Calculations with PET-OMat-S in UPET are carried out at several settings of strain along [11-20] under uniaxial stress in order to determine where the mean nearest-neighbour distance of TiTa8AlC6 (P-6m2) reaches 2.2886 Å, within 0.0010 Å. The set of admissible settings is restricted to -3, -2, -1 and 0 %.

A first calculation is carried out at -2 %. It gives 2.2780 Å. At this stage the result is too low. It is known that stretching a crystal usually moves its atoms apart. The search therefore moves to 0 %, where the calculated value is 2.2915 Å. The runs at -2 % and 0 % fall on opposite sides of the target. The next run, at -1 % between them, gives 2.2843 Å. The workflow reports no setting within the tolerance. The target of 2.2886 Å falls between the results for the adjacent settings -1 % and 0 %. The smaller deviation occurs at 0 %, which gives 2.2915 Å, and a straight-line interpolation between the two results reaches the target at about -0.4 %.